The volume per atom of WMoSe4 (P-6m2) depends on the biaxial strain in the (0001) plane. The setting at which it reaches 21.1 Å³, within 0.1 Å³, is located here by calculations with r2SCAN+rVV10 in VASP 6.6.1. Only the settings 0, +1.2, +2.4 and +3.6 % are accessible to calculation.

The search begins at 0 %, where the value obtained is 20.7 Å³.

The value obtained so far is too low. Since stretching a crystal usually gives it more volume, the next run is made at +1.2 %, which gives 21.1 Å³.

The deviation from the target is within the tolerance, and the search ends here.